Finding a wanted formation energy among crystals of three elements

Target: a formation energy of -0.870 eV/atom, within 0.070 eV/atom. Candidates: 10 crystals of three elements. Each is calculated with LDA in CP2K 2026.2, one at a time.

The table below gives the known mean atomic mass for each candidate.

| candidate | mean atomic mass (u) |
|---|---|
| Cs2SnCl6 (Fm-3m) | 66.4 |
| CoPO3 (P4mm) | 27.6 |
| ZnCdO2 (Pmmm) | 52.4 |
| Ga2SbP (I-42d) | 73.0 |
| Si3GeSn2 (Imm2) | 65.7 |
| In5BiSb4 (Cm) | 127.0 |
| Mo4Se3S5 (Pm) | 65.1 |
| BiSbTe2 (P3m1) | 146.5 |
| Si3SnO8 (P3m1) | 27.6 |
| SiGe5N8 (I-4) | 35.9 |

The choice is guided by earlier results for crystals of three elements. In these, the formation energy is mostly higher where the mean atomic mass is higher. A first calculation on In5BiSb4 gives -0.081 eV/atom. Too high. Next is Ga2SbP, whose mean atomic mass is lower at 73.0 u. The result is -0.262 eV/atom. To bring the value down, a crystal with a lower mean atomic mass is chosen. This is SiGe5N8 (35.9 u), which gives -0.585 eV/atom. This is too high. A crystal with a lower mean atomic mass is next: CoPO3, with 27.6 u. It gives -0.837 eV/atom. This meets the target of -0.870 eV/atom. The search ends here.